## Locating a target volume per atom among crystals that contain hafnium

Among 16 crystals that contain hafnium, the one with a volume per atom of 19.118 Å³, within 0.800 Å³, was sought. The volume per atom was calculated for one candidate at a time at the PBE level with the unnamed plane-wave code. The candidates are listed below together with their known mean atomic mass.

```
candidate,mean atomic mass (u)
Ce3HfO8 (P4/mmm),61
HfBiH2 (P6/mmm),97
MgHf2O (P6/mmm),99
ZrHfSe3 (P6/mmm),101
HfO3 (P4/mmm),57
Hf2NbO2 (C2/m),96
Hf2TaN3 (P6/mmm),97
HfH2 (I4/mmm),60
HfBr2 (fluorite),113
Hf2WS2 (P-3m1),121
HfH6 (P4/m),26
ZrHf2C3 (Immm),81
Hf3SnSe8 (P2/m),107
Hf2Ru (cubic Laves),153
HfSi4 (P4/mmm),58
CaHf7O15 (P1),66
```

Candidates were selected with the help of earlier results for crystals that contain hafnium, which show that a higher mean atomic mass mostly coincides with a larger volume per atom. For HfBr2, the first candidate, the volume per atom was calculated as 24.465 Å³. This result is too high, so a crystal with a lower mean atomic mass was chosen next: Hf2NbO2, whose mean atomic mass is 96 u. It gave 16.254 Å³. According to a linear estimate, the target corresponded to a mean atomic mass of about 102 u. The next candidate was ZrHfSe3 (101 u), which gave 29.705 Å³. The result lay above the target. Accordingly, a candidate with a lower mean atomic mass was selected, namely HfBiH2 (97 u), which gave 19.097 Å³. This crystal matches the target of 19.118 Å³ within the tolerance and was accordingly taken as the result of the search.